Adjusting share of Si replaced by Ge to reach a set mean nearest-neighbour distance for SiO2 (P4_12_12)

At which share of Si replaced by Ge does the mean nearest-neighbour distance of SiO2 (P4_12_12) reach 1.623 Å, within 0.005 Å? This is answered with MACE-MPA-0 calculations in MACE. Calculations can be carried out only at the following settings: 0, 25, 50, 75 and 100 %.

Starting at 25 %, the result is 1.638 Å. Too high so far. With only one run the direction is unknown, so 50 % is tried next and gives 1.655 Å. Next, a linear estimate through the last two runs gives about 3 %, so the run is made at 0 %, the nearest available. It gives 1.625 Å. Here the result falls within the tolerance, which concludes the search.